### Screening crystals that contain rubidium for a wanted value of band gap

I search 9 crystals that contain rubidium for a band gap of 3.092 eV, allowing 0.200 eV. One candidate at a time, I compute the band gap with PBE+D3(BJ) in VASP. Before these calculations, I relaxed the crystal structures with PBE.

The mean atomic mass of each candidate is already known and listed below.

| candidate | structure | mean atomic mass (u) |
|---|---|---|
| CsRbPb2Br6 | P4/mmm | 111.22 |
| RbLaO2 | R-3m | 64.09 |
| RbKH2 | R-3m | 31.65 |
| RbPH2O4 | Fdd2 | 22.81 |
| RbPH2O4 | I-42d | 22.81 |
| Rb5LiS6 | Amm2 | 52.22 |
| RbLuSO | R3m | 77.12 |
| CsRbGe2Br6 | P4/mmm | 84.31 |
| CsRbSn2Br6 | P4/mmm | 93.52 |

Among crystals that contain rubidium, a higher mean atomic mass has mostly gone with a smaller band gap in earlier results, and this guides my choice. For CsRbSn2Br6, my first candidate, I obtain 0.652 eV. The value is too low, so the next candidate is Rb5LiS6, with a lower mean atomic mass of 52.22 u. It yields 1.422 eV. Too low. I move to a lower mean atomic mass and choose RbPH2O4 (I-42d) (22.81 u), which gives 5.383 eV. A straight line through the last two results puts the target at a mean atomic mass of about 39.82 u. Of the crystals left, RbKH2 comes nearest (31.65 u), and it gives 3.109 eV. This crystal is the answer, and I need no further candidates.